## Progress report: searching crystals of space group R3m that contain nitrogen for a given elastic constant C33

Among 10 crystals of space group R3m that contain nitrogen, I am looking for one with an elastic constant C33 of 146.97 GPa, within 10.00 GPa. I calculate the elastic constant C33 one candidate at a time with MACE-MPA-0 in MACE 0.3.16. I start from earlier calculations, which give the formation energy for every candidate:

```
candidate,formation energy (eV/atom)
TaNb3CN3,-0.870
In5P3N2,0.019
ScAlGa2N4,-0.777
Zr3Ti4N7,-1.718
Zr2Hf2N3,-1.517
ScBN2,-0.736
ZrNbSiN,-0.846
GaInSbN,0.085
InBSbN,0.103
YSc2AlN4,-1.620
```

I used a trend from earlier results for crystals of space group R3m that contain nitrogen. Those with a higher formation energy mostly have a lower elastic constant C33.

1. Starting with InBSbN, I get 125.91 GPa for the elastic constant C33.
2. The value is below the target. I therefore chose GaInSbN, with its lower formation energy of 0.085 eV/atom, and got 102.99 GPa.
3. Against the rule of thumb, GaInSbN took the result further from the target. The formation energy is clearly not the only factor, and the search goes on. Since the result is too low, I moved to In5P3N2, whose formation energy is lower at 0.019 eV/atom. The result is 150.60 GPa.

With this result, I have found the crystal I was looking for, after three runs.